A crystal with a chosen mean nearest-neighbour distance, picked from crystals that contain oxygen

Target: a mean nearest-neighbour distance of 2.350 Å, within 0.010 Å. Candidates: 12 crystals that contain oxygen. Each is calculated in turn with PBEsol in VASP. The mean atomic mass of each candidate is already known:

| candidate | structure | mean atomic mass (u) |
|---|---|---|
| Ba2VSbO6 | Fm-3m | 54.34 |
| AuBiO2 | P3m1 | 109.49 |
| BaSrFeCuO6 | F-43m | 44.03 |
| Y2NiO4 | I4/mmm | 42.93 |
| CaZrRuPbO6 | F-43m | 53.56 |
| KLaZrSnO6 | P-42_1m | 48.39 |
| NaTlO | P6_3mc | 81.12 |
| LaScAl2O6 | R32 | 33.38 |
| CdGeO3 | R-3 | 46.61 |
| Sr2HfPbO6 | P4/m | 65.69 |
| BaCd3O4 | Cmmm | 67.32 |
| Ba2VMoO6 | P4/mmm | 51.75 |

Trend for crystals that contain oxygen: higher mean atomic mass, mostly larger mean nearest-neighbour distance. Used to guide the search.

1. Y2NiO4 is calculated first. It gives 2.075 Å.
2. Too low, so the search moves to a higher mean atomic mass. NaTlO has 81.12 u and gives 2.349 Å.

That matches 2.350 Å. Search done after two runs.